### Dependence of the lattice parameter a of LiTaO3 (R-3c) on pressure

The pressure at which LiTaO3 (R-3c) attains a lattice parameter a of 5.1395 Å, within 0.0070 Å, is sought through calculations with PBE in the unnamed code. The runs are restricted to 0, 4, 8, 12 and 16 GPa.

Run one, at 16 GPa, gives 5.0773 Å.

The value so far is too low. Since pressure usually shortens the lattice parameters, the next run uses 12 GPa, which gives 5.1070 Å.

A linear estimate places the target at about 7.6 GPa. The run at the nearest setting, 8 GPa, yields 5.1405 Å.

This meets the target within the tolerance and concludes the search.

The runs described above are listed below in the order performed.

```
pressure (GPa)	a (Å)
16	5.0773
12	5.1070
8	5.1405
```